## The share of Mo replaced by Na at which MoN (P6_3/mmc) attains a chosen lattice parameter a

We next determine the share of Mo replaced by Na that gives MoN (P6_3/mmc) a lattice parameter a of 2.8354 Å, within 0.0010 Å, through a series of PBEsol calculations in the unnamed code. Runs are available at 0, 2.78, 6.25 and 25 % and at no other settings.

Our first calculation was done at 6.25 %. It yields 2.8396 Å. The value lies above the target. With only one point we cannot tell the direction, so we tried 0 % next and obtained 2.8314 Å. Following a straight line through the two most recent runs, we expect the target around 3.0 %. At 2.78 %, the nearest available setting, we obtain 2.8357 Å. The result falls within the tolerance, so this setting is the one we keep.